# Solution: a crystal among crystals of three elements with a set density

Among 12 crystals of three elements, we look for one with a density within 0.1 g/cm³ of 6.9 g/cm³. Calculations with r2SCAN in the unnamed plane-wave code are run for one candidate at a time.

The mean atomic mass of every candidate is already known and is listed below.

```
candidate,structure,mean atomic mass (u)
ZnSiBi2,I-42d,128
YGaO3,R32,41
NbBiO4,P-4m2,61
NiRuSi,half-Heusler,63
ZrTiN2,P4/mmm,42
TaNbSb2,Imm2,129
TiMoGe2,P4mm,72
ErVC2,R-3m,61
HfSiS4,I4_1/amd,56
Hg2TeSe,R3m,152
ZnPbF4,Cmc2_1,58
Pd2SiGe,P4/mmm,78
```

Earlier results for crystals of three elements show that those with a higher mean atomic mass mostly have a higher density. This guides the choice.

The first candidate is NbBiO4, with a density of 8.1 g/cm³.

This is too high, so the next candidate should have a lower mean atomic mass: YGaO3, with 41 u. It gives 5.7 g/cm³.

The linear estimate from the last two results is a mean atomic mass of about 51 u. Of the crystals left, HfSiS4, at 56 u, is nearest, and it gives 4.4 g/cm³.

The result for HfSiS4 moved away from the target, against the rule of thumb, so the mean atomic mass is not all that counts. The search continues. Since the value is too low, we choose ZnPbF4, whose mean atomic mass is higher, at 58 u. Its result is 6.9 g/cm³.

Its value matches the target of 6.9 g/cm³ within the tolerance, and the search stops after four runs.